### Target work function: a search among films that contain silicon

This memo tracks a search through 9 films that contain silicon for a work function of 4.80 eV, within 0.03 eV. Each candidate is run separately with r2SCAN in VASP. We already have the mean nearest-neighbour distance of every candidate from earlier calculations. The table sums it up.

| candidate | crystal structure | film | mean nearest-neighbour distance (Å) |
|---|---|---|---|
| TiTa2Si3Ge3(001) | C2 | 20.0 Å | 2.5950 |
| TiNbSi4(001) | C2/m | 21.5 Å | 2.4838 |
| ZrTiSi3Ge(100) | C2 | 4.3 Å | 2.4843 |
| TiPdSi2(010) | P2_1/m | 5.3 Å | 2.4305 |
| TiTaSi4(100) | C2/m | 6.8 Å | 2.5569 |
| CoNiSiGe(110) | Pmm2 | 4.4 Å | 2.3292 |
| TiSi(001) | Pnma | 9.9 Å | 2.4565 |
| W2MoSi4Ge2(010) | C2/m | 4.6 Å | 2.5126 |
| NiSi(001) | P2_13 | 11.2 Å | 2.3090 |

Within films that contain silicon, the work function is mostly smaller when the mean nearest-neighbour distance is larger, based on earlier results. We lean on that here.

1. The first candidate is TiSi(001), and its work function comes out at 4.12 eV.
2. We fell short, so the next pick has a smaller mean nearest-neighbour distance. That is NiSi(001), with 2.3090 Å, giving 4.78 eV.

That matches the target of 4.80 eV, and the search ends with this crystal.